Search of crystals that contain copper by formation energy

Task: among 9 crystals that contain copper, find one with a formation energy of -0.34 eV/atom, within 0.03 eV/atom. Each candidate is calculated in turn with r2SCAN in VASP. We already have the mean nearest-neighbour distance of each candidate from earlier calculations. They are listed below.

| candidate | structure | mean nearest-neighbour distance (Å) |
|---|---|---|
| Ti2Cu5AgMo2 | P4mm | 2.588 |
| Ti2AlCu | P3m1 | 2.670 |
| Ti3Al2Cu2 | I4mm | 2.628 |
| CdCu4HgSi2O8 | Pm | 1.802 |
| Ni2CuAg3Sn2 | Pm | 2.669 |
| CuInS2 | P1 | 2.339 |
| InCuAg2 | P-6m2 | 2.759 |
| Cu2GeTe3 | Imm2 | 2.567 |
| CdCu2SnSe2S2 | Fmm2 | 2.388 |

Earlier results for crystals that contain copper help here. In these, the formation energy is mostly higher when the mean nearest-neighbour distance is larger.

Cu2GeTe3 is calculated first. Its formation energy is -0.13 eV/atom.

The value is too high. A smaller mean nearest-neighbour distance should help, so we try CuInS2 (2.339 Å). It gives -0.61 eV/atom.

A straight line through the last two results puts the target at a mean nearest-neighbour distance of about 2.467 Å. Of those left, CdCu2SnSe2S2 comes nearest, with 2.388 Å. It gives -0.49 eV/atom.

Step back over the results. The rule and the values so far bound the mean nearest-neighbour distance from 2.388 Å to 2.567 Å. No untried candidate fits inside these bounds. Best value reached: -0.49 eV/atom, for CdCu2SnSe2S2. Runs made in total: three runs.